## Finding the biaxial strain in the (001) plane that gives a target strain normal to the plane for Ta5NbN3 (Cm)

The aim is the biaxial strain in the (001) plane at which Ta5NbN3 (Cm) has a strain normal to the plane of -0.7 % (tolerance 0.2 %). Runs were done with r2SCAN in the unnamed plane-wave code. Only -2, -1, +1 and +2 % can be run, and nothing in between.

The initial calculation at -2 % gives 1.8 %. Current result: too high. A crystal that is stretched in a plane usually gets thinner across it, so the correction points one way, and -1 % is the next run. It gives 0.9 %.

From a linear estimate the target lies at about +0.8 %, so next is +1 %, the closest available. It gives -0.8 %. That is close enough to -0.7 % to be within the tolerance, so no further runs are needed.